This section looks for a longitudinal speed of sound of 5.129 km/s, within 0.030 km/s, among 9 crystals that contain gallium. We compute the longitudinal speed of sound of each candidate separately, with GFN1-xTB in tblite. Earlier calculations provide the mean nearest-neighbour distance for each candidate, as listed in the table.

```
candidate           mean nearest-neighbour distance (Å)
Al4GaAs4P (R3m)                                  2.4104
Al2Ga2SbAs3 (Pmm2)                               2.4533
Al3Ga3As5N (Pmm2)                                2.3518
Ga4SbAs5 (Cm)                                    2.4932
AlGa3SbP3 (P3m1)                                 2.4334
YAl2Ga5O12 (R3)                                  1.9116
AlGa3In2AsP5 (P1)                                2.4258
Ga3InAsP3 (P3m1)                                 2.4459
Ga4SbAs2P (I-42m)                                2.4850
```

In earlier results for crystals that contain gallium, the mean nearest-neighbour distance and the longitudinal speed of sound mostly move in opposite directions. A larger mean nearest-neighbour distance thus points to a lower longitudinal speed of sound. This guides the choice.

For AlGa3In2AsP5, the first candidate, the longitudinal speed of sound is 5.250 km/s.

The value exceeds the target. A larger mean nearest-neighbour distance is called for. Ga4SbAs2P has 2.4850 Å and gives 4.496 km/s.

The last two results suggest, on a straight line, a mean nearest-neighbour distance of about 2.4353 Å. So AlGa3SbP3 comes next, with 2.4334 Å. It gives 5.115 km/s.

The crystal matches the target within the tolerance. The search ends.